The biaxial strain in the (0001) plane is sought at which the in-plane stress of ZrHf2MoN4 (P3m1) comes to 3.018 GPa (tolerance 0.700 GPa). Method: PET-OMat-S in UPET 0.3.1. The available settings are -2, -1, +1 and +2 %, and no others.

At −2 %: −7.588 GPa. The current value is too low. As more stretching needs more tensile stress, −1 % is the setting to try next. It gives −3.676 GPa. The last two runs, joined by a straight line, point to about +0.7 %. At +1 %, the closest available, the result is 3.377 GPa. The result is close enough to 3.018 GPa, so the search is complete after three runs.